**Screening crystals that contain carbon by band gap**

Which of these 11 crystals that contain carbon has a band gap of 1.6 eV, give or take 0.1 eV? We work through them one by one with HSE06@PBE runs in GPAW. Before these calculations, all structures had been relaxed with r2SCAN.

Known mean atomic mass values for the candidates:

\begin{tabular}{lr}
\hline
candidate & mean atomic mass (u) \\
\hline
ZrC (zinc blende) & 52 \\
Cd4CF4 (I4/mmm) & 60 \\
Cd4CCl4 (I4/mmm) & 67 \\
MgAl2C2 (P-3m1) & 20 \\
GeSiC2 (P-4m2) & 31 \\
SiC2 (Imm2) & 17 \\
ZrSiC2 (R3m) & 36 \\
Si2GeC5 (Cm) & 24 \\
SrP2C (R-3m) & 40 \\
CsPbHCO3 (P-6m2) & 57 \\
Na2MgC2O6 (R-3) & 17 \\
\hline
\end{tabular}

Earlier work on crystals that contain carbon suggests a rule of thumb: where the mean atomic mass is higher, the band gap is mostly smaller. We follow it here. Starting with GeSiC2: 2.3 eV. Too high, so we chose SrP2C, with a higher mean atomic mass of 40 u. It gives 1.6 eV. So this crystal is the one the search was after. Done after two runs.